At which biaxial strain in the (110) plane does the volume per atom of InCuTe2 (I-42d) reach 31.1 Å³, within 0.1 Å³? Calculations with PET-MAD-S 1.6 in UPET are used to answer this. Calculations are available at 0, +0.75, +1.5 and +2.25 % and at no other settings.

The search opens with a run at +0.75 %, which gives 30.6 Å³. It is known that stretching a crystal usually gives it more volume. Given a value that is too low, the search turns to +2.25 %, where the result is 31.1 Å³. The target of 31.1 Å³ is thereby met within the tolerance, after two runs in all.